Searching crystals of space group P3m1 for a target elastic constant C11

This search covers 14 crystals of space group P3m1. The goal is an elastic constant C11 of 306.93 GPa, within 20.00 GPa. Each candidate is calculated in turn with PBEsol in the unnamed code. Earlier calculations give the mean nearest-neighbour distance for every candidate. They are listed here.

| candidate | mean nearest-neighbour distance (Å) |
|---|---|
| Ge3C | 2.12 |
| BeCd2Se3 | 2.43 |
| Ga5InSb6 | 2.67 |
| Si5GeC6 | 1.89 |
| Al6SbAs5 | 2.47 |
| ZrNb2CN2 | 2.21 |
| CdSn2Se2S | 2.85 |
| AlAgS2 | 2.40 |
| Si4GeC | 2.13 |
| SiGe11 | 2.44 |
| AlIn5As3N3 | 2.29 |
| HfTa2SiC4 | 2.01 |
| Al2GaInSb4 | 2.68 |
| Al2RhIr | 2.50 |

For crystals of space group P3m1, earlier data link mean nearest-neighbour distance and elastic constant C11 in opposite directions. A larger mean nearest-neighbour distance mostly comes with a lower elastic constant C11. The search follows this link.

The first crystal tried is CdSn2Se2S, with an elastic constant C11 of 96.35 GPa. This lies below the target. Next is Al6SbAs5, whose mean nearest-neighbour distance is smaller, at 2.47 Å. Its result is 124.49 GPa. This is too low. So a crystal with a smaller mean nearest-neighbour distance is next: Si4GeC, with 2.13 Å. It gives 142.90 GPa. The result is below the target. The next candidate should have a smaller mean nearest-neighbour distance. That is Si5GeC6, at 1.89 Å, which gives 477.67 GPa. A linear estimate from the last two results points to a mean nearest-neighbour distance near 2.01 Å. The closest remaining candidate is HfTa2SiC4 (2.01 Å). Its result is 305.83 GPa. This crystal meets the target. No further candidates were checked.